Finding the strain along [1-100] under uniaxial stress that sets the minimum direct gap of Cd8SeS7 (P3m1)

At which strain along [1-100] under uniaxial stress does the minimum direct gap of Cd8SeS7 (P3m1) reach 0.88 eV, within 0.01 eV? We answer this with PBEsol+D3(BJ) calculations in SIESTA. The available settings are 0, +1.5, +3 and +4.5 %. No other settings can be run.

First run: +3 %, giving 0.78 eV. That is too low. We need a second point to see the trend and choose +1.5 %. The result is 0.84 eV. The linear estimate is about +0.5 %. We use 0 %, the nearest setting, and obtain 0.88 eV. The result meets the tolerance. We stop here.